We want to find the strain along [110] under uniaxial stress at which the volume per atom of W (bcc) reaches 15.77 Å³, within 0.01 Å³. To answer this, we run TM calculations in VASP 6.6.1. The settings open to us are limited to -1.5, -1, -0.5 and 0 %, so only these can be considered.

Our starting point is 0 %. There the result is 15.88 Å³. We know that stretching a crystal usually gives it more volume. With the current value too high, this points to −1 % as the next setting, and the run there gives 15.81 Å³. If we draw a straight line through the last two results, it meets the target near −1.57 %. We therefore run at −1.5 %, the closest available setting, and obtain 15.77 Å³. That lies close enough to the target of 15.77 Å³, and the search is complete after three runs.